There are 14 films with (100) faces to choose from. We want one with a minimum direct gap of 4.011 eV, give or take 0.100 eV. We calculate one candidate at a time with PBE in Quantum ESPRESSO 7.5. The following table gives the mean nearest-neighbour distance of every candidate, taken from earlier calculations.

```
candidate         crystal structure                   film  mean nearest-neighbour distance (Å)
BaSeO4(100)                    Pnma                  4.6 Å                               1.8483
Ga4In2AsP4N(100)                  –  8 Å, N at the surface                               2.2760
Cd4PbSe5(100)                  Imm2                  6.6 Å                               2.6830
MgSb2O6(100)               P4_2/mnm                  4.7 Å                               1.9564
Pb4TeS3(100)                   C2/m                 14.2 Å                               2.8045
TaIrSi2(100)                 Pmn2_1                  4.1 Å                               2.4775
K4I2O(100)                   I4/mmm                  8.0 Å                               2.8960
In2SeS(100)                  Pmn2_1                  8.2 Å                               2.5354
Sr2TiSnO6(100)                 I4/m                  5.7 Å                               2.0219
Al4N3F3(100)                     C2                 12.3 Å                               1.8661
LaCuSeO(100)                 P4/nmm                  4.1 Å                               2.3544
BaSrZr2O6(100)                I-42m                  5.9 Å                               2.1195
Zn5TeSe2S2(100)               I-4m2                  8.1 Å                               2.3939
Pb5Te2Se3(100)                 C2/m                 19.4 Å                               3.0193
```

Among films with (100) faces, a larger mean nearest-neighbour distance mostly goes with a smaller minimum direct gap. This is known from earlier results. It guided my choice. For In2SeS(100), the first candidate, we get 1.306 eV. The result is below the target. The next candidate should have a smaller mean nearest-neighbour distance. We choose BaSeO4(100), at 1.8483 Å. It gives 4.013 eV. It meets the target within the tolerance. The search needed two runs to find this crystal.